Li2HfPbSe4 (Pmm2): finding the pressure that gives a chosen minimum direct gap

Using PBE in Elk 10.4.9, I searched for the pressure that brings the minimum direct gap of Li2HfPbSe4 (Pmm2) to 0.40 eV, within 0.01 eV. All structures come from an earlier relaxation with PBEsol, and I used them as they were. The available settings are 0, 1, 2 and 3 GPa. No runs are possible between or beyond these values.

My first run was at 0 GPa. It gave 0.62 eV. My first run used a setting at one end of the available range, and its value was already too high. That left only the settings on one side, so I ran 1 GPa next, which gave 0.54 eV. A linear estimate from the last two runs points to about 2.8 GPa. I used 3 GPa, the closest available setting, and it gave 0.40 eV. Since this lies within the tolerance, no further runs were needed. The search took three runs in total.